At which pressure does the density of SrSnO3 (Imma) come to 6.34 g/cm³, to within 0.02 g/cm³? This question is addressed through r2SCAN calculations carried out in VASP 6.6.1. Runs are possible at 0, 2.5, 5, 7.5 and 10 GPa and at no other settings.

The initial run was made at 7.5 GPa and produced 6.61 g/cm³. It is established that pressure raises the density. Given that the value so far is too high, the next setting to examine is 5 GPa, and its result is 6.52 g/cm³. A linear estimate from the last two results places the target at about 0.0 GPa. The run was made at 0 GPa, the closest setting available, and yielded 6.33 g/cm³. The tolerance is met, and the search is accordingly closed.